The minimum direct gap of crystals that contain arsenic and the closest match to a target

Which of 12 crystals that contain arsenic has a minimum direct gap of 3.53 eV, within 0.09 eV? The minimum direct gap is calculated with MS2 in VASP, one candidate at a time.

Earlier calculations give the volume per atom of each candidate:

```
candidate    structure  volume per atom (Å³)
AlIn7As8          Pmm2                  27.5
GaAlAs2          P-4m2                  22.7
AlGaAsP            R3m                  21.5
In4As3P          P-43m                  27.6
AlGa2As3         I-4m2                  22.7
AlGa2Sb2As        Imm2                  26.5
AlGaSbAs           R3m                  25.7
Al3Ga2AsP4        Imm2                  20.8
Al2AsP             R3m                  21.6
KAs4BrO6        P6/mmm                  18.2
Sn3As4           P-43m                  27.3
AlGaBiAs    I2_12_12_1                  26.8
```

For crystals that contain arsenic, earlier results link a larger volume per atom to a smaller minimum direct gap in most cases. The choice of the next candidate follows this trend. First comes In4As3P. Its minimum direct gap is 0.22 eV. Since the value lies below the target, KAs4BrO6 is chosen next for its smaller volume per atom of 18.2 Å³. It yields 3.58 eV. This is the crystal that was looked for, and the search stops here.